Tuning the lattice parameter a of HfSi3C4 (P3m1) by means of the pressure

The aim here is to find the pressure at which HfSi3C4 (P3m1) has a lattice parameter a of 3.12 Å, within 0.01 Å, using PBE calculations in VASP. Runs are possible at 0, 5, 10, 15 and 20 GPa and at no other setting.

We start at 0 GPa, which gives 3.19 Å. At this point the result is too high. It is known that pressure usually shortens the lattice parameters, so the search moves to 10 GPa, obtaining 3.14 Å. A linear estimate from the last two results puts the target at roughly 14.0 GPa, so the next run is at 15 GPa. It gives 3.12 Å. This meets the target of 3.12 Å within the tolerance, which concludes the search.